## The density of SrCaZrHfO6 (F-43m) as a function of the pressure

To find the pressure for which the density of SrCaZrHfO6 (F-43m) equals 6.06 g/cm³ within 0.02 g/cm³, we run a series of r2SCAN calculations in VASP. We can run calculations at 0, 3, 6 and 12 GPa, and at no other settings.

A first calculation at 0 GPa yields 5.90 g/cm³. So far the value is too low. Since pressure raises the density, the next run moves to the side that this points to, with 3 GPa, and gives 6.00 g/cm³. A straight line through the last two runs reaches the target at about 4.8 GPa. The nearest available setting is 6 GPa, which gives 6.09 g/cm³. The target of 6.06 g/cm³ falls in the gap between two neighbouring settings, 3 GPa and 6 GPa. Since neither result is within the tolerance, there is no setting to report. The best available is 6 GPa, which gives 6.09 g/cm³, and a linear estimate between the two places the target at about 5.0 GPa.